## Tuning the in-plane stress of LiBiI4 (Imma) by biaxial strain in the (001) plane

At which biaxial strain in the (001) plane does LiBiI4 (Imma) have an in-plane stress of -0.165 GPa, within 0.030 GPa? To be answered by PET-OMat-S calculations in UPET. Runs are available only at -1, -0.5, +0.5 and +1 %.

Start at +0.5 %. Result: 0.067 GPa. Value so far is too high. Since more stretching needs more tensile stress, the next setting is -1 %, which gives -0.228 GPa. From a linear fit to the last two runs, target near -0.68 %. Closest setting -0.5 % gives -0.074 GPa. No setting meets the tolerance. -1 % and -0.5 % are neighbouring settings and the target of -0.165 GPa lies between their results, but neither is close enough. Closest: -1 %, at -0.228 GPa. Linear interpolation between the two reaches the target at about -0.80 %.